We ask at which biaxial strain in the (001) plane the band gap of Sr2TiO4 (I4/mmm) reaches 2.50 eV within 0.01 eV, and answer this with r2SCAN calculations in VASP 6.6.1. We compute this quantity only at -3, -2, -1 and 0 %.

The search begins at -3 %, which yields 2.64 eV. The search starts at one end of the range, where the value turns out too high. The remaining settings all lie on one side, and the run with -1 % returns 2.50 eV. This run satisfies the tolerance and completes the search.